For TiSiO4 (C2), we look for the biaxial strain in the (100) plane that brings the band gap to 3.522 eV, allowing a deviation of 0.006 eV, and we do so by running PBE calculations in Quantum ESPRESSO. In answering this, we are restricted to the settings at which a run can be made, namely 0, +0.5, +1 and +1.5 %.

Starting at 0 %, we obtain 3.565 eV.

The first run was made at one end of the range of settings, and its value came out too high. Only settings on one side of it are left to try, so we turn next to +0.5 %, which gives 3.525 eV. Since this is within the tolerance of the target, the search ends at this point.